We want to find, among 12 crystals that contain oxygen, one whose volume per atom is 12.4 Å³ to within 0.3 Å³. Each candidate is calculated in turn with PBEsol in the unnamed plane-wave code. The following table gives the known mean atomic mass for every candidate.

| candidate | structure | mean atomic mass (u) |
|---|---|---|
| Lu4S5O | C2 | 88 |
| Hf3SnO8 | Pmm2 | 65 |
| Ca2TiFeO6 | P4/mmm | 28 |
| Ca2GeO4 | I4/mmm | 31 |
| K2TaVO6 | Amm2 | 41 |
| YAl2BO6 | R32 | 25 |
| Ba3Zr2TiO9 | P-3m1 | 52 |
| YGa2InO6 | P-3m1 | 44 |
| Cs3NbO8 | I-42m | 52 |
| CaZnC2O6 | R-3 | 23 |
| Pr2TiCdO6 | Fm-3m | 54 |
| BaHfTi2O7 | Imma | 48 |

Earlier results for crystals that contain oxygen show that those with a higher mean atomic mass mostly have a larger volume per atom. This guides the choice of the next candidate.

A first calculation for YAl2BO6 yields a volume per atom of 9.4 Å³. The result is too low. Following the rule of thumb, we pick YGa2InO6, which has a higher mean atomic mass of 44 u, and obtain 11.9 Å³. Following a straight line through the previous two results leads to a mean atomic mass of about 48 u, so the next candidate is BaHfTi2O7, at 48 u. It gives 12.1 Å³. This is the crystal we wanted, and the search ended after three runs.